Tuning the mean nearest-neighbour distance of Fe3Ni5Pt2 (C2/m) by biaxial strain in the (001) plane

Calculations with PBE, run in VASP 6.6.1, were set up to find the biaxial strain in the (001) plane at which the mean nearest-neighbour distance of Fe3Ni5Pt2 (C2/m) reached 2.508 Å, give or take 0.001 Å. Only a fixed set of settings was available for the simulations: 0, +1.5, +3 and +4.5 %.

The search began at 0 %, which gave 2.528 Å. An extreme setting opened the search and produced a value above the target. The next step therefore went the only way left, to +3 %, where the result was 2.518 Å. The result moved toward the target without reaching it, so the search continued to +4.5 %, which gave 2.507 Å. That settled it. The result lay within the tolerance, and three runs had been enough.

All of these runs are collected in the following table, in the order they were carried out.

```
strain (%),mean nearest-neighbour distance (Å)
0,2.528
3,2.518
4.5,2.507
```